# Finding a crystal with a wanted maximum instantaneous d-shell moment among crystals that contain vanadium

Using PBEsol+DMFT in w2dynamics 1.1.5 on the bands of Quantum ESPRESSO 7.5, we calculate the maximum instantaneous d-shell moment of 14 crystals that contain vanadium one at a time until we find one at 1.790 μB, within 0.020 μB. We did not relax the structures with the same method. They had been relaxed with r2SCAN before these calculations. DMFT describes the paramagnet at 600 K.

We start from the maximum lasting d-shell moment of each candidate, which earlier calculations provide:

```
candidate          max. lasting moment of a d shell (μB)
V7Ru (I4/mmm)                                       0.34
V2W3N5 (P-6m2)                                      0.16
Ta2Nb2VN5 (P-6m2)                                   0.04
V2SnC (P6_3/mmc)                                    0.22
V3Ge (Pm-3n)                                        0.30
VPd2 (Immm)                                         0.64
VNiO3 (R-3)                                         1.81
Ti2VSi4Ge2 (C222)                                   0.13
VIr2W (Imma)                                        0.20
VSi2 (Fddd)                                         0.19
HfVF6 (Fm-3m)                                       2.96
VW2 (I4/mmm)                                        0.07
V4N5 (I4/m)                                         0.17
VWB4 (Pmma)                                         0.22
```

Within crystals that contain vanadium, earlier results link a larger maximum lasting d-shell moment to a larger maximum instantaneous d-shell moment in most cases. This relation shapes the choice of candidates. The first candidate is Ti2VSi4Ge2, and its maximum instantaneous d-shell moment comes out as 1.868 μB. The target lies lower, so we went to a crystal with a smaller maximum lasting d-shell moment: Ta2Nb2VN5, at 0.04 μB, which gives 1.689 μB. The result is below the target, which points to a crystal with a larger maximum lasting d-shell moment. Next is VW2 (0.07 μB), giving 1.780 μB. This crystal meets the target within the tolerance, so no further candidates were needed after three runs.